Calculations with r2SCAN in the unnamed plane-wave code show at which biaxial strain in the (100) plane the mean nearest-neighbour distance of LiZrNbAg (Pmm2) comes to 2.689 Å, within 0.001 Å. Only the settings -1, 0, +1 and +2 % are available for runs.

A first run at 0 % gives 2.682 Å. The value so far is too low. It is known that stretching a crystal usually moves its atoms apart. The next run therefore used +1 % and gave 2.685 Å. The last two runs suggest, on a straight line, about +2.3 %. So the next run is at +2 %, the nearest setting. It gives 2.689 Å. This meets the target of 2.689 Å within the tolerance. The search ends after three runs.

The table shows the full set of runs in their original order.

| strain (%) | mean nearest-neighbour distance (Å) |
|---|---|
| 0 | 2.682 |
| 1 | 2.685 |
| 2 | 2.689 |